The biaxial strain in the (0001) plane at which Li3LaBi2 (P-3m1) attains a maximum zone-centre phonon frequency without LO shift of 368 cm⁻¹, within 2 cm⁻¹, is sought through calculations with PBEsol in the unnamed code. Values exist only at -2, -1, 0, +1 and +2 %, with no intermediate settings.

At 0 % the result is 357 cm⁻¹. This is too low, and the direction is not yet known, so a second run is made at +2 %, giving 335 cm⁻¹.

A linear estimate places the target at about -1.0 %. The run at the nearest setting, -1 %, yields 369 cm⁻¹. The target of 368 cm⁻¹ is thus met within the tolerance.